**Search for a given formation energy among crystals of space group I-4m2**

The search looked for a formation energy of −2.997 eV/atom, within 0.100 eV/atom, among 13 crystals of space group I-4m2. Each candidate was calculated in turn in SIESTA at the WC level. Values of mean nearest-neighbour distance from earlier calculations were available for all candidates and are given below.

| candidate | mean nearest-neighbour distance (Å) |
|---|---|
| In3SbAs2 | 2.6901 |
| TiSiO4 | 1.8017 |
| LuScV2O8 | 1.7890 |
| Sc2AgAsSe2 | 2.5806 |
| ZrHfSi2O8 | 1.7173 |
| MgZn2Se3 | 2.4885 |
| CaMgHN | 2.2507 |
| MgZn2O3 | 1.9764 |
| InSi | 2.7794 |
| CaMgNCl | 2.2696 |
| Si3Ge5Sn2 | 2.4977 |
| HfGeO4 | 1.9511 |
| MgZn2S3 | 2.3641 |

Among crystals of space group I-4m2, a larger mean nearest-neighbour distance had mostly gone with a higher formation energy in earlier results. The choice was guided by this.

For the first candidate, Si3Ge5Sn2, the result was 0.068 eV/atom. To bring the value down, ZrHfSi2O8 was calculated next, its mean nearest-neighbour distance being 1.7173 Å and thus smaller. The result was −3.333 eV/atom. Taking a linear estimate through the two latest results, the target corresponded to a mean nearest-neighbour distance of about 1.7944 Å. LuScV2O8 came nearest with 1.7890 Å and gave −3.156 eV/atom. From the last two results, a straight line gave a mean nearest-neighbour distance of about 1.8534 Å for the target. TiSiO4, at 1.8017 Å, was the nearest remaining crystal and gave −3.053 eV/atom. This crystal matched the target of −2.997 eV/atom, and the search was ended after four runs.